## Finding the biaxial strain in the (001) plane at which CaF2 (fluorite) reaches a target density

Exercise: at which biaxial strain in the (001) plane does the density of CaF2 (fluorite) reach 2.887 g/cm³, within 0.010 g/cm³? Calculations with PBE in GPAW answer this. The available settings are limited to 0, +1.5, +3 and +4.5 %.

Start at 0 %: the result is 3.096 g/cm³. So far the result is too high, and stretching a crystal usually lowers its density. This points to +3 %, which gives 2.960 g/cm³.

The last two runs, joined by a straight line, meet the target at about +4.6 %. At +4.5 %, the nearest setting, the result is 2.893 g/cm³. Close enough to 2.887 g/cm³, within the tolerance. Done.